The aim is to identify which of 14 crystals of space group P-4m2 has a minimum optical phonon frequency of 146 cm⁻¹, within 5 cm⁻¹. The minimum optical phonon frequency is calculated for one candidate at a time with PET-OMat-S in UPET. The following values of bulk modulus were taken from earlier calculations on the candidates.

```
candidate      bulk modulus (GPa)
Si14GePb                       78
Al2AsP                         74
Al2GaTlSb4                     41
V3Fe3Co2                      193
InBN2                         199
Fe2Co3Cu3                     161
HfTaC2                        187
In6Sb5P                        41
NiPd2RuGe2                    157
Co4Ni3Cu                      180
MnCo2Ni4Pd                    156
Hf4Ti2SiGeO16                 203
MnFeCo2Ni4                    175
Ti2Pt2SiGe                    157
```

Earlier results for crystals of space group P-4m2 show that those with a higher bulk modulus mostly have a higher minimum optical phonon frequency. This is used to guide the choice of candidates.

1. Starting with HfTaC2, a value of 121 cm⁻¹ was obtained.
2. As the last result is too low, InBN2, with a higher bulk modulus (199 GPa), was calculated next and gave 240 cm⁻¹.
3. A straight line through the last two results put the target at a bulk modulus of about 190 GPa. Of the remaining candidates, V3Fe3Co2 came nearest (193 GPa) and gave 147 cm⁻¹.

The value falls within the tolerance, so the search was stopped at this crystal.